## Determination of the share of Te replaced by Se that gives Ge2BiSbTe5 (Cm) a specified density

Calculations with PBEsol in GPAW are used to find the share of Te replaced by Se at which the density of Ge2BiSbTe5 (Cm) comes to 6.542 g/cm³, to within 0.040 g/cm³. Calculations are available only at 0, 20, 60, 80 and 100 %.

A first calculation at 100 % yields 6.215 g/cm³.

A value that is too low at the very edge of the range leaves only one direction open. Accordingly, 80 % is tried next, with a result of 6.388 g/cm³.

A straight line through the two most recent results suggests the target near 62 %. The closest available setting is at 60 %, and there the value is 6.403 g/cm³.

The change was in the right direction, though insufficient. Continuing further, a run at 20 % gives 6.618 g/cm³.

No available setting meets the target. The results for the adjacent settings 20 % and 60 % bracket 6.542 g/cm³, yet both fall outside the tolerance. The nearest result is that of 20 %, namely 6.618 g/cm³, and a straight line between the two results reaches the target at roughly 34 %.